Among 9 crystals that contain cadmium, the aim is to find one with a minimum direct gap of 4.3 eV, within 0.1 eV, by calculating the minimum direct gap with r2SCAN+D3(BJ) in VASP for one candidate after another. The structures used here had been relaxed beforehand with r2SCAN. Listed below is the mean atomic mass of every candidate, which is known in advance.

| candidate | structure | mean atomic mass (u) |
|---|---|---|
| CdCO3 | R-3c | 34 |
| CdSbS2Br | C2/m | 76 |
| CdAg2HgAs2S6 | P1 | 73 |
| Cd3Se2S | I-4m2 | 88 |
| Cd2Ge2N3Cl3 | R3 | 52 |
| Cd5Te4Se | I-4 | 115 |
| RbCdCO3F | P-6m2 | 40 |
| Zn3CdS4 | Pmm2 | 55 |
| Zn3CdSe4 | Pmm2 | 78 |

Since earlier results for crystals that contain cadmium show a higher mean atomic mass mostly going with a smaller minimum direct gap, the candidates are chosen accordingly.

For RbCdCO3F, the first candidate, the result is 2.4 eV.

Too low a result calls for a lower mean atomic mass, and CdCO3, with 34 u, gives 4.3 eV.

The crystal thus meets the target within the tolerance, and the search ended.